The question is which of 10 crystals of space group P3_221 has an effective electron mass of 0.424 mₑ, within 0.030 mₑ. I calculate the effective electron mass for one candidate at a time with PBEsol in VASP.

The table below lists the minimum direct gap of each candidate, taken from earlier calculations.

```
candidate,minimum direct gap (eV)
AlAsO4,4.0
SiSe2,1.6
CO2,6.3
AlSbO4,2.7
AlNO4,5.7
SiS2,2.4
AlPO4,5.7
AlBiO4,1.2
SiO2,6.0
TiO2,3.5
```

For crystals of space group P3_221, earlier results show the minimum direct gap and the effective electron mass mostly rising together: a larger minimum direct gap, a larger effective electron mass. I choose the candidates with this in mind.

For the first candidate, TiO2, the result is 1.150 mₑ.

The value is above the target. I move to AlBiO4, whose minimum direct gap is smaller (1.2 eV), and obtain 0.446 mₑ.

The result is close enough to 0.424 mₑ, so this crystal is my answer.